The task: among 10 films that contain oxygen, find a crystal with an electron affinity of 2.848 eV, within 0.200 eV. VASP with HSE06 calculates one candidate after another. We use crystal structures that r2SCAN relaxed beforehand. The following table collects the band gap of the candidates, as earlier calculations give it.

```json
[
  {"candidate": "ZrO2(001)", "crystal structure": "P4_2/mnm", "film": "8.1 Å", "band gap (eV)": 4.600},
  {"candidate": "PbHBrO(100)", "crystal structure": "Pnma", "film": "3.6 Å", "band gap (eV)": 3.635},
  {"candidate": "ScAl2GaO6(10-10)", "crystal structure": "P-3m1", "film": "5.4 Å", "band gap (eV)": 3.869},
  {"candidate": "Ag2O3(110)", "crystal structure": "Fdd2", "film": "12.1 Å", "band gap (eV)": 0.899},
  {"candidate": "PbO2(110)", "crystal structure": "rutile", "film": "10.6 Å", "band gap (eV)": 0.675},
  {"candidate": "GeO2(110)", "crystal structure": "rutile", "film": "15.6 Å", "band gap (eV)": 3.352},
  {"candidate": "NbAlO4(010)", "crystal structure": "Pbcn", "film": "11.3 Å", "band gap (eV)": 4.260},
  {"candidate": "CaSb2O6(11-20)", "crystal structure": "P-31m", "film": "5.3 Å", "band gap (eV)": 3.966},
  {"candidate": "ThSiO4(110)", "crystal structure": "I4_1/amd", "film": "7.6 Å", "band gap (eV)": 5.672},
  {"candidate": "SrCaTi2O6(100)", "crystal structure": "I-42m", "film": "5.4 Å", "band gap (eV)": 4.755}
]
```

Earlier results for films that contain oxygen guide the search. In these crystals, the electron affinity is mostly smaller when the band gap is larger.

The first candidate, ZrO2(001), gives 1.576 eV. This is too low, so the next candidate has a smaller band gap: PbHBrO(100), with 3.635 eV. It gives 2.955 eV. That matches the target of 2.848 eV, and the search stops after two runs.